For CoSi2 (fluorite), the share of Co replaced by Ru is varied until the volume per atom comes to 13.901 Å³, within 0.100 Å³. The calculations use MACE-MPA-0 in MACE. Runs are possible at 0, 25, 50, 75 and 100 % only.

Run 1, at 25 %: 13.450 Å³.

Too low. To find the direction, a second run follows at 75 %, giving 14.615 Å³.

A straight line through the last two runs reaches the target at about 44 %. The nearest available setting is 50 %, which gives 13.941 Å³.

That meets the target of 13.901 Å³. Search complete.